The lattice parameter a of HfTi7Si7Ge (Pm) depends on the pressure. We look for the pressure at which it equals 6.59 Å, within 0.01 Å. All runs use PET-OMat-S in UPET 0.3.1. The allowed settings are 0, 1.5, 3 and 4.5 GPa, and no others.

At 0 GPa, the calculation gives 6.64 Å. We have a value that is too high. It is known that pressure usually shortens the lattice parameters. That points the search toward 1.5 GPa. With 1.5 GPa we obtain 6.62 Å. The value moved toward the target without reaching it. So we go further, to 3 GPa. The result is 6.59 Å. This is within the tolerance. The search ends here.